### Biaxial strain in the (001) plane and the effective hole mass of AgHgAsS3 (Cc)

We seek the biaxial strain in the (001) plane for which the calculated effective hole mass of AgHgAsS3 (Cc) equals 1.116 mₑ within 0.006 mₑ. All runs use PBE+D3 in VASP. All calculations used structures previously relaxed with PBE. Calculations are available only at the following settings: -1, -0.5, 0, +0.5 and +1 %.

The first run, at 0 %, gives 1.132 mₑ.
This is too high. One run does not show which direction to take, so a second run is made at +1 %, giving 1.220 mₑ.
The result moved in the wrong direction. A run at -0.5 %, on the other side, gives 1.116 mₑ.
This meets the target of 1.116 mₑ within the tolerance. The search is complete.